The aim is to find the biaxial strain in the (001) plane at which Mg2Si (antifluorite) has a volume per atom of 20.9 Å³ (tolerance 0.1 Å³). Calculations were run with SevenNet-l3i5 in SevenNet 0.13.0. The available settings are limited to -2.25, -1.5, -0.75 and 0 %.

A first calculation at 0 % returns 21.4 Å³.

It is known that stretching a crystal usually gives it more volume. As the value at this point was too high, -0.75 % was chosen next and returned 21.3 Å³.

The direction was correct but the step too short. A run at -1.5 % returns 21.1 Å³.

The last two runs, joined by a straight line, point to about -2.25 %. Taking the nearest available setting, -2.25 %, gives 20.9 Å³.

As this is close enough to the target of 20.9 Å³, no further runs were needed.